### Finding the pressure that gives BaSnO3 (cubic perovskite) a chosen volume per atom

The pressure is varied until the volume per atom of BaSnO3 (cubic perovskite), calculated with PBE in the unnamed plane-wave code, lies within 0.1 Å³ of 13.3 Å³. Calculations are available only at -1, 0, 9 and 15 GPa.

The first run, at 9 GPa, gives 13.7 Å³.

So far the result is too high, and pressure lowers the volume per atom. The search therefore continues with 15 GPa, giving 13.3 Å³.

This meets the target: at 15 GPa the value is 13.3 Å³, found after two runs.